The aim was to find the biaxial strain in the (001) plane at which the density of CaTiO3 (I4/mcm) reached 3.99 g/cm³, within 0.01 g/cm³. Each run was a SevenNet-l3i5 calculation in SevenNet. The calculations could be set up only at the following settings: -2.4, -1.2, 0, +1.2 and +2.4 %.

A first run was made at 0 %, giving 3.92 g/cm³. The value so far was too low. Since stretching a crystal usually lowers its density, the next run used -2.4 %, which gave 4.06 g/cm³. The straight line through the two latest points met the target at about -1.2 %. At -1.2 %, the nearest available setting, the result was 3.99 g/cm³. That value was close enough to 3.99 g/cm³, and the search stopped there, having taken three runs.

The table below gives the full list of runs described above, ordered as they were made.

| strain (%) | density (g/cm³) |
|---|---|
| 0 | 3.92 |
| -2.4 | 4.06 |
| -1.2 | 3.99 |